### Choosing the strain along [0001] under uniaxial stress for a set density in WSiGe (P3_212)

The question is which strain along [0001] under uniaxial stress brings the density of WSiGe (P3_212) to 11.18 g/cm³ within 0.01 g/cm³. It is answered by runs with r2SCAN+D3(BJ)-ATM in the unnamed plane-wave code. The available settings are limited to -1.5, -0.75, 0, +0.75 and +1.5 %.

The first run, at 0 %, gives 11.21 g/cm³. So far the value is too high. It is known that stretching a crystal usually lowers its density. This points to +0.75 % as the next setting. The result is 11.18 g/cm³. This is within the tolerance. The search ends.